## Target band gap search in crystals that contain aluminium

Sought here is a crystal among 13 crystals that contain aluminium with a band gap of 4.58 eV, within 0.20 eV. Values come from PBE in SIESTA 5.4.2, one candidate at a time. From earlier calculations, each candidate has a known mean nearest-neighbour distance:

```
candidate      structure  mean nearest-neighbour distance (Å)
Al2Ga2As3P           R3m                                 2.46
AlGa2SbAs2          P3m1                                 2.53
YAlO3                R32                                 2.03
Al6SbAs3P2            Cm                                 2.45
YAlIn2O6              R3                                 2.04
AlAg                P3m1                                 2.78
LaLu5Al2O12           Cm                                 2.00
Al4As3P            I-42m                                 2.44
Mn6AlSi             Pm-3                                 2.28
Li3Al2              R-3m                                 2.74
Al4In4Sb3AsP4         Cm                                 2.52
Y2ScAlO6              R3                                 2.02
ScAlN2            P4/mmm                                 2.17
```

The choice is guided by earlier results for crystals that contain aluminium: where the mean nearest-neighbour distance is larger, the band gap is mostly smaller. First up: Al2Ga2As3P, with a band gap of 0.96 eV. Below target, so the search moves to a smaller mean nearest-neighbour distance: Y2ScAlO6 at 2.02 Å gives 4.63 eV. That matches the target of 4.58 eV, so this is the crystal the search was looking for. Total: two runs.